The density of BaLaGaO4 (I4mm) should come to 6.629 g/cm³, within 0.007 g/cm³. I search over the strain along [001] under uniaxial stress, with PBE in Quantum ESPRESSO. Runs are possible at -3, -1.5, 0, +1.5 and +3 % only.

First run, at 0 %: 6.669 g/cm³.

The value so far is too high. Since stretching a crystal usually lowers its density, I moved to +3 %, which gave 6.577 g/cm³.

A straight line through the last two runs reaches the target at about +1.3 %. The nearest setting available is +1.5 %, which gives 6.629 g/cm³.

This is close enough to 6.629 g/cm³. The search ends after three runs.